Out of 11 crystals of space group Pmmm, one with a shear modulus of 30.8 GPa is sought, within 2.0 GPa. Each candidate is calculated in turn with SevenNet-0 in SevenNet 0.13.0. Previous calculations provide the volume per atom for all candidates:

```
candidate      volume per atom (Å³)
InCuAgRh                     16.225
Hf2GeSnO8                    11.960
TiIrRu2O8                    10.880
Na3InO2                      17.822
MnNiPtRu                     13.186
BaSrCoNiO5                   13.488
AlCuPd2                      14.088
BaSrHfNbO6                   14.264
TiTaCo2Rh2Ru2                13.747
FeCoPdIr                     13.103
BaSrZrNbO6                   14.542
```

In crystals of space group Pmmm, as earlier results show, the shear modulus mostly falls as the volume per atom rises: a larger volume per atom goes with a lower shear modulus. This guides the search.

For a start, MnNiPtRu is taken. Its shear modulus is 64.6 GPa.

Since the value is too high, InCuAgRh is chosen next for its larger volume per atom, 16.225 Å³. It gives 29.9 GPa.

This crystal is the one that was looked for, and the search ends after two runs.